At which biaxial strain in its plane does the band gap of Si2AsP (single layer) reach 1.719 eV within 0.020 eV? Determined by calculations with PBE in VASP. The available settings are limited to 0, +1, +2 and +4 %.

Run 1 at 0 %: 1.793 eV.

+2 % is tried next, as the first run, made at the outermost setting, came out too high and left settings on one side only. Result: 1.624 eV.

By a straight line through the last two runs, the target lies at about +0.9 %. Run at +1 %, the nearest available: 1.731 eV.

The search is complete after three runs, as this result lies within tolerance.